Choosing the biaxial strain in the (0001) plane that gives LuMnCoO4 (R3m) its target maximum atomic spin moment

Problem: at which biaxial strain in the (0001) plane does the maximum atomic spin moment of LuMnCoO4 (R3m) reach 3.56 μB, to within 0.01 μB? This is answered by calculations with WC in SIESTA. The geometries used here come from relaxations with PBE. The available settings are -4.5, -3, -1.5 and 0 %. Runs cannot be performed anywhere else.

The first run, at −1.5 %, gives 3.61 μB. Too high, but the direction cannot be judged from one point. A second run at −3 % gives 3.56 μB. This is within the tolerance of the target, so the search ends here.